At which strain along [11-20] under uniaxial stress does the volume per atom of AlGaPN (P3m1) reach 15.74 Å³, within 0.02 Å³? We answer this with PET-OMat-S calculations in UPET. You can only run the calculation at the following settings: -2.4, -1.2, 0, +1.2 and +2.4 %.

The calculation at +1.2 % comes out at 16.04 Å³. So far the value is too high. Since stretching a crystal usually gives it more volume, the next run uses -1.2 %, which gives 15.83 Å³. A straight line through the last two runs reaches the target at about -2.2 %. The nearest available setting is -2.4 %, which gives 15.73 Å³. That meets the target of 15.74 Å³ within the tolerance, and the search ends.